### Selection by volume per atom from crystals of space group C2/m

The task in this entry is to find, among 11 crystals of space group C2/m, one whose volume per atom is 14.59 Å³ within 0.70 Å³. Each candidate is calculated separately with PET-MAD-S 1.6 in UPET. The table below gives the known mean atomic mass of all candidates.

| candidate | mean atomic mass (u) |
|---|---|
| YSc2InN4 | 44 |
| Li5TaO5 | 27 |
| HgSn5Se6 | 106 |
| W6Mo | 171 |
| In2Ge2O7 | 44 |
| WMoN2 | 77 |
| CdPb3Se4 | 131 |
| Ru3Mo5 | 98 |
| TaNbC2 | 74 |
| TiO | 32 |
| Hg2Sn2Te3Se | 138 |

In earlier results for crystals of space group C2/m, crystals with a higher mean atomic mass mostly had a larger volume per atom. I rely on this when picking the next candidate.

A first calculation, for W6Mo, gives a volume per atom of 15.91 Å³.

Since the result lies above the target, I choose a candidate with a lower mean atomic mass. It is Hg2Sn2Te3Se (138 u), and the result is 29.22 Å³.

The result for Hg2Sn2Te3Se moved away from the target, against the rule of thumb, so mean atomic mass is not all that counts. I continue the search. To bring the value down I take YSc2InN4, whose mean atomic mass of 44 u is lower. It yields 12.51 Å³.

That is too low, so I turn to a crystal with a higher mean atomic mass: WMoN2, whose mean atomic mass is 77 u. It gives 9.99 Å³.

Contrary to the rule of thumb, WMoN2 lands further from the target. The mean atomic mass evidently does not decide everything, and the search goes on. Since the result lies below the target, I choose a candidate with a higher mean atomic mass. It is Ru3Mo5 (98 u), and the result is 14.87 Å³.

This is the crystal I was looking for.